Among 10 crystals of space group I-42d, we seek one whose longitudinal speed of sound is 3.349 km/s within 0.100 km/s, calculating candidates one by one with PET-MAD-S 1.6 in UPET.

The volume per atom of every candidate is already known from previous calculations. The values are as follows.

| candidate | volume per atom (Å³) |
|---|---|
| CdPbAs2 | 29.883 |
| CdPbP2 | 27.014 |
| CdSnAs2 | 28.370 |
| AgInTe2 | 34.051 |
| CdSnP2 | 25.535 |
| AgBO2 | 9.225 |
| BSi2As | 16.232 |
| CdSiAs2 | 23.973 |
| ScCuTe2 | 30.340 |
| CdGeAs2 | 25.269 |

In earlier results for crystals of space group I-42d, the volumes per atom and longitudinal speeds of sound have mostly moved in opposite directions, a larger volume per atom usually meaning a lower longitudinal speed of sound. The selection follows this pattern.

The first candidate is BSi2As, whose longitudinal speed of sound comes out at 7.579 km/s. This is too high, so a crystal with a larger volume per atom is taken next: AgInTe2, whose volume per atom is 34.051 Å³. It gives 3.068 km/s. On a linear estimate from the last two results, the target corresponds to a volume per atom of roughly 32.941 Å³. The closest remaining candidate is ScCuTe2, at 30.340 Å³, which yields 3.397 km/s. As the value lies within the tolerance of the target, this crystal is the one sought, found after three runs.